This section determines the strain along [0001] under uniaxial stress at which the density of MnFe3 (R-3m) equals 8.20 g/cm³ to within 0.01 g/cm³, using PET-OMat-S calculations in UPET. Runs can be performed at -1.2, 0, +1.2 and +2.4 % and at no other settings.

A first calculation at 0 % gives 8.26 g/cm³.
The current value is too high. It is known that stretching a crystal usually lowers its density. The search therefore moves to +2.4 %, which yields 8.15 g/cm³.
The straight line through the two most recent results meets the target at roughly +1.3 %. At +1.2 %, the nearest setting that can be used, the calculation gives 8.20 g/cm³.
The target is reached at +1.2 %, where the value is 8.20 g/cm³. In total, three runs were required.